At what shear strain between [001] and [110] does the mean nearest-neighbour distance of Fe (fcc) equal 2.375 Å to within 0.002 Å? This is determined by LDA calculations in SIESTA. Runs can be performed at 0, +1.2, +2.4 and +3.6 %, and at no other setting.

The search begins at 0 %, where the value obtained is 2.386 Å. With +2.4 %, the next run gives 2.365 Å. This setting was chosen because the first run, made at the outermost available setting, gave a value above the target, which leaves settings on one side only. From the last two runs a linear estimate gives about +1.3 %, so the next run is at +1.2 %, the nearest setting to it. It returns 2.376 Å. The tolerance is met, and no further runs are needed. The search took three runs.

A complete record of the runs, in the order carried out, is given below.

| strain (%) | mean nearest-neighbour distance (Å) |
|---|---|
| 0 | 2.386 |
| 2.4 | 2.365 |
| 1.2 | 2.376 |